Goal: the biaxial strain in the (0001) plane at which the in-plane stress of GaAlN2 (P3m1) reaches −4.543 GPa, within 0.900 GPa. Calculations use PET-OMat-S in UPET. Calculations can be done for -2, -1, +1 and +2 % and for no other settings.

Run 1, at +2 %: 7.936 GPa.

Current value: too high. Since more stretching needs more tensile stress, the search moves toward −1 %. The run at −1 % gives −4.415 GPa.

The target was −4.543 GPa. This result is within the tolerance. No further runs are needed.